This section determines the biaxial strain in the (110) plane for which BaTiO3 (cubic perovskite) attains a volume per atom of 13.104 Å³, to within 0.020 Å³, using rigid-ion Morse calculations in LAMMPS 22 Jul 2025. For this question, the available settings are -0.75, 0, +0.75 and +1.5 %. Runs at any setting in between cannot be made.

The initial run is made at 0 % and gives 12.825 Å³.

Stretching a crystal usually gives it more volume, as is known from physics. With the current value too low, this fixes the side on which the next setting lies, and +1.5 % was therefore run. Its result was 13.104 Å³. The value now agrees with the target of 13.104 Å³ within the tolerance, and the search is complete after two runs.